Goal: find, among 14 crystals that contain molybdenum, one with a minimum direct gap of 2.61 eV (±0.07 eV). Each candidate is calculated in turn with r2SCAN in VASP. Geometries come from an earlier relaxation with rev-vdW-DF2.

The table gives the mean atomic mass, known beforehand for all candidates.

```
candidate	mean atomic mass (u)
Mo2SeS3 (P3m1)	61.2
WMoO6 (Pm)	47.0
Mo4Te6SeS (Pm)	105.0
MoTe2 (P6_3/mmc)	117.0
WMoTe2SeS (P3m1)	107.7
W3MoTeSe7 (P3m1)	110.7
MoO3 (Pnma)	36.0
Mo2Te3Se (P3m1)	108.9
WMo3O12 (Pm)	41.5
WMoO6 (Amm2)	47.0
WMo3S8 (P-6m2)	60.7
WMoTe4 (Pmma)	131.7
W3MoTe8 (Imm2)	139.0
MoS2 (P6_3/mmc)	53.4
```

Going by past results for crystals that contain molybdenum, those with a higher mean atomic mass mostly show a smaller minimum direct gap, and the candidate is chosen accordingly.

First up: Mo4Te6SeS, giving 0.93 eV. Too low. A lower mean atomic mass should help, so the next candidate is MoO3, with a mean atomic mass of 36.0 u. It gives 2.97 eV. Since the value is too high, the next candidate is MoS2, whose mean atomic mass is higher (53.4 u). Result: 1.77 eV. Joining the last two results by a straight line, the target falls at a mean atomic mass of about 41.2 u. Next is WMo3O12, at 41.5 u: 2.61 eV. So this one matches 2.61 eV, and the search ends here.